Exercise: screening crystals that contain calcium for a chosen effective electron mass

Among 13 crystals that contain calcium, which one has an effective electron mass of 0.684 mₑ, within 0.030 mₑ? I find out with LDA calculations in Quantum ESPRESSO, one crystal at a time.

For each candidate, the band gap is known from earlier work, and I collect the values in the following table.

```
candidate,band gap (eV)
Ca2HfSnO6 (P2_1/c),4.492
SrCaTi2O6 (P4/mmm),1.862
CaSnO2 (P4mm),1.547
CaBe3O8 (R-3),1.940
SrCaZr2O6 (P4/mmm),3.307
CaTiO3 (Pnma),2.431
CaCdSi2O6 (C2/c),3.642
Ba2CaZr4PbO12 (I4/mmm),3.374
Ca4Se3O (Pm-3m),1.780
Ca2PBr (R-3m),1.215
CaCd2P2 (P-3m1),0.877
Ca2ZrHfO6 (P4/mmm),3.433
Sr3CaO8 (R-3),3.044
```

Earlier results for crystals that contain calcium show that those with a larger band gap mostly have a larger effective electron mass. I use this to choose the next candidate.

My first calculation is for Ca2ZrHfO6, which gives 0.487 mₑ. Too low. The next candidate should have a larger band gap, so I pick CaCdSi2O6 (3.642 eV), which gives 0.429 mₑ. The result for CaCdSi2O6 moved away from the target, against the rule of thumb, so band gap is not all that counts. I continue the search. I need a higher value, so I go to a crystal with a larger band gap. For Ca2HfSnO6, with 4.492 eV, I get 0.666 mₑ. That fits 0.684 mₑ within the tolerance, and the search ends after three runs.